To find which of 10 crystals of space group R3 has a band gap of 1.82 eV within 0.10 eV, I calculated the candidates one by one with HSE06@PBE in GPAW 26.7.0. The crystal structures had been relaxed with PBE before these calculations.

I used the already known mean atomic masses of the candidates, collected in the following table.

| candidate | mean atomic mass (u) |
|---|---|
| LaAl3O6 | 32 |
| NaLiTaNbS6 | 50 |
| Si5GeSnC5 | 33 |
| Al3InO6 | 29 |
| Ga6AsP5 | 54 |
| Ba3Mg2HgB3O9F3 | 43 |
| In6AsP5 | 77 |
| AlGaO3 | 29 |
| Al6AsP5 | 33 |
| LiNbWO6 | 42 |

To choose among the candidates, I relied on earlier results for crystals of space group R3: in these, the band gap is mostly smaller where the mean atomic mass is higher.

Starting with Al6AsP5, I obtain 2.61 eV. Since the result exceeds the target, the next candidate has a higher mean atomic mass. I took LiNbWO6 (42 u) and obtained 4.55 eV. The result of LiNbWO6 departs from the expected trend and moves away from the target, so more than the mean atomic mass is involved. The search went on. To bring the result down, I turned to Ga6AsP5, which has a higher mean atomic mass of 54 u. Its result is 1.87 eV. For Ga6AsP5, I obtain 1.87 eV, which satisfies the target after three runs.